### Tuning the band gap of HfSi3O8 (C2) by varying the share of Si replaced by Sn

Which share of Si replaced by Sn brings the band gap of HfSi3O8 (C2) to 4.12 eV within 0.40 eV? PBE runs in VASP decide it. Only 0, 33.3, 66.7 and 100 % are available as settings.

Run 1, at 100 %, gives 2.56 eV.

Value too low at the extreme setting of the first run. That leaves settings on one side only. Next: 66.7 %, giving 3.27 eV.

The last two points, joined by a straight line, give about 27 %. Closest available is 33.3 %, giving 3.34 eV.

Not yet there, so further on to 0 %: 5.11 eV.

The search ends with no setting in tolerance. The results for the neighbouring settings 0 % and 33.3 % bracket the target of 4.12 eV. 33.3 % comes closest, at 3.34 eV. Interpolating linearly between them gives about 19 %.